Sought is the share of W replaced by Ta at which HfWN2 (P-6) has a lattice parameter c of 5.97 Å, within 0.01 Å. Calculations with PBE in VASP are used. Only 0, 33.3, 66.7 and 100 % are supported as settings for new runs.

Starting at 33.3 %, the result is 5.89 Å. Since the result is too low and one run does not show the direction, 66.7 % is tried next. The result is 5.92 Å. The direction was right, but the change was too small. At 100 %, further on, 5.97 Å is obtained. The target of 5.97 Å is thus met within the tolerance, and the search is concluded after three runs.